For CdPbSe2 (P6_3mc), the aim is to find the strain along [11-20] under uniaxial stress at which the minimum direct gap comes to 1.05 eV, within 0.01 eV, using rev-vdW-DF2 calculations in Quantum ESPRESSO 7.5. Before these calculations, all structures were relaxed with r2SCAN. Within this work, runs are possible at -4.5, -3, -1.5 and 0 % and at no other settings.

The first run, at 0 %, gives 1.09 eV. A value that is too high at an end of the range leaves just one direction to go. So the search moves to -3 %. This run gives 1.01 eV.

A straight line through the last two runs reaches the target at about -1.5 %. The nearest available setting is -1.5 %, and it gives 1.05 eV. Since this result is close enough to the target of 1.05 eV, the search ends.